In search of the right pressure: the volume per atom of InAgCl2F2 (P4mm)

Calculations with PBE+D3(BJ), performed in the unnamed code, are used to locate the pressure at which InAgCl2F2 (P4mm) has a volume per atom of 17.5 Å³, within 0.1 Å³. Within this study, a crystal can be computed at 0, 1, 2 and 3 GPa only.

The search begins at 0 GPa, where the result is 18.2 Å³. It is well established that pressure lowers the volume per atom. As the current result was too high, the setting 2 GPa was the sensible next choice, and it returned 17.0 Å³. A straight line through the previous two results meets the target at approximately 1.2 GPa. Running at the nearest available setting, 1 GPa, gives 17.5 Å³. That meets the target: at 1 GPa, the value is 17.5 Å³, and the search ends after three runs.